## Finding the strain along [0001] under uniaxial stress at which BaPb3 (R-3m) reaches a target volume per atom

At which strain along [0001] under uniaxial stress does the volume per atom of BaPb3 (R-3m) reach 32.997 Å³, within 0.020 Å³? Runs with PBEsol in Quantum ESPRESSO 7.5 answer this. The choice is limited to 0, +0.75, +1.5 and +2.25 %, since calculations are possible at these settings and at no others.

At 0 %, the first calculation gives 32.660 Å³. It is known that stretching a crystal usually gives it more volume. Because the current value is too low, the next run used +0.75 % and obtained 32.774 Å³. By a straight line through the last two runs, the target lies at about +2.22 %. Taking the nearest setting, +2.25 %, the result is 33.004 Å³. That result is within the tolerance, and the search stops after three runs.